Tuning the share of P replaced by As to reach a chosen lattice parameter a in AlP (zinc blende)

Take AlP (zinc blende). We change its share of P replaced by As until the lattice parameter a is 5.7630 Å, within 0.0100 Å. The calculations are PBE, done in SIESTA. Nothing between the listed points is computed. The available settings are 0, 25, 50, 75 and 100 %.

At 0 %, the first run gives 5.5328 Å.

At the extreme setting used first, the computed value is too low. The remaining settings lie on a single side, and 50 % is taken next. It gives 5.6473 Å.

The trend is right. We just need more of it, so we run at 75 %. That gives 5.7061 Å.

Draw a straight line through the last two runs. It hits the target at about 99 %. The nearest setting we can use is 100 %, and it gives 5.7653 Å.

This is close enough to 5.7630 Å. We are done, after four runs.